**Searching crystals that contain germanium for a target density**

Which of 9 crystals that contain germanium has a density of 5.61 g/cm³, within 0.20 g/cm³? To find out, we calculate the density with revTPSS in VASP for one candidate after another. The mean atomic mass of each candidate is already known and is listed below.

```
candidate           mean atomic mass (u)
SiGe5P8 (Pm)                        45.6
TaGe2Sb (R3m)                      112.0
ZrGeN2 (P4/mmm)                     48.0
GePbTeS (R3m)                      109.9
GeSn (wurtzite)                     95.7
Si2GeC (Pmn2_1)                     35.2
GeO2 (P4_2/mnm)                     34.9
Fe3Ge (Cu3Au type)                  60.0
ZrTiSi2Ge2 (F222)                   56.8
```

In earlier results for crystals that contain germanium, the density was mostly higher when the mean atomic mass was higher. The next candidate is chosen with this in mind.

Starting with GePbTeS, we obtain 6.85 g/cm³. The value is too high, which points to a lower mean atomic mass. The next choice, GeSn at 95.7 u, yields 5.50 g/cm³. The result for GeSn is 5.50 g/cm³, which meets the target of 5.61 g/cm³ after two runs.